For W3Si4Ge2 (I4/mmm), the aim is a mean nearest-neighbour distance of 2.600 Å, within 0.001 Å. The biaxial strain in the (001) plane is varied, and each setting is calculated with PBEsol in VASP. The accessible settings are limited to 0, +0.75, +1.5 and +2.25 %.

At 0 %, the first calculation gives 2.605 Å.

The opening run, at an outermost setting, returned a value above the target. All remaining candidates lie on one side of it. The search continues with +1.5 %, which gives 2.600 Å.

This lies within the tolerance of the target, and the search ends.